Finding the biaxial strain in the (100) plane at which MnFe2Ni5Pd4 (Pmm2) reached the volume per atom we wanted

We used MACE with MACE-MPA-0 to work out which biaxial strain in the (100) plane gave MnFe2Ni5Pd4 (Pmm2) a volume per atom of 13.15 Å³, allowing 0.02 Å³ either way. Only the settings -1.2, 0, +1.2 and +2.4 % are admissible for the calculations.

At 0 %, the starting point, the calculation gave 13.00 Å³. At this point the value was too low. We knew that stretching a crystal usually gives it more volume, so we moved to +2.4 %, which gave 13.28 Å³. From the last two runs, a linear estimate gave about +1.3 %. We could not run exactly there, so we took +1.2 % and got 13.14 Å³. That fell inside the tolerance, and we were done after three runs.